### Ionisation energy of films that contain phosphorus: search for a target value

Among 12 films that contain phosphorus, one with an ionisation energy of 5.76 eV, to within 0.03 eV, is sought. Each candidate is calculated in turn with PBE0@PBE in GPAW 26.7.0. Geometries were taken from a prior relaxation with PBE.

Earlier calculations provide the band gap of all candidates. They are listed here.

```
candidate      crystal structure                     film  band gap (eV)
GaP(11-20)                  R-3m                    3.9 Å           2.06
AlGa2P2N(100)               Imm2                    5.5 Å           1.79
AlB2P3(110)               Cmc2_1                   10.3 Å           2.39
AlPO4(001)                  P2_1                    4.5 Å           8.15
AlP(10-10)              wurtzite                    6.7 Å           3.28
Ga3As2P(100)                Imm2                    8.0 Å           2.51
Ga2AsP(11-20)                R3m                    8.0 Å           2.49
GaInP2(11-20)                R3m                    4.1 Å           3.32
Mg2PBr(11-20)                R3m                   12.7 Å           2.39
B7As2P5(110)                   –  11 Å, As at the surface           1.79
Al2GaP3(010)                Imm2                   17.5 Å           2.51
Si2P2O(010)               Cmc2_1                    9.5 Å           2.51
```

The choice among films that contain phosphorus is guided by earlier results. Within films that contain phosphorus, a larger band gap mostly comes with a higher ionisation energy.

1. First, Ga3As2P(100) is calculated: 5.85 eV.
2. Too high, so the search moves to a smaller band gap. AlB2P3(110), with 2.39 eV, gives 5.90 eV.
3. AlB2P3(110) goes against the rule of thumb and moves away from the target. Other factors than the band gap play a part, and the search goes on. With the value too high, the next candidate is GaP(11-20), with a smaller band gap (2.06 eV). It yields 5.78 eV.

This crystal satisfies the target, and no further candidates are needed.